Which of 14 films with (010) faces has an electron affinity of 4.556 eV, within 0.100 eV? Calculations with r2SCAN in VASP 6.6.1, one candidate at a time, can find out. Structural relaxation was done beforehand, with PBE. As a starting point, here is the band gap of each candidate from earlier calculations.

\begin{tabular}{lrrr}
\hline
candidate & crystal structure & film & band gap (eV) \\
\hline
BiSI(010) & Pnma & 4.2 Å & 2.213 \\
GaInN2(010) & Cm & 5.1 Å & 0.828 \\
GePbO4(010) & Cmmm & 13.7 Å & 0.220 \\
GaIn5As6(010) & Cm & 19.4 Å & 0.547 \\
GaIn3Sb4(010) & Cm & 4.6 Å & 1.228 \\
Al2O3(010) & Pnnm & 9.7 Å & 3.749 \\
Sb4Te5Se(010) & C2/m & 8.5 Å & 1.020 \\
BaI2(010) & Pnma & 10.9 Å & 4.601 \\
GaIn2Sb2As(010) & Imm2 & 13.5 Å & 0.177 \\
Al2Ga2InAs5(010) & Cm & 4.1 Å & 2.058 \\
Zn2Hg3Te4Se(010) & Cm & 6.7 Å & 1.283 \\
Nb2Se3(010) & P2\_1/m & 5.2 Å & 0.410 \\
RbAlO2(010) & Pna2\_1 & 11.9 Å & 3.393 \\
MgBe3O4(010) & Cm & 7.1 Å & 4.605 \\
\hline
\end{tabular}

Previous results offer a hint for films with (010) faces: where the band gap is larger, the electron affinity is mostly smaller.

First up is GaIn3Sb4(010), with a result of 3.813 eV. Below the target, then. Next in line is GaIn5As6(010), chosen for its smaller band gap of 0.547 eV, and it gives 4.498 eV. That matches the target of 4.556 eV, so this crystal is the one sought.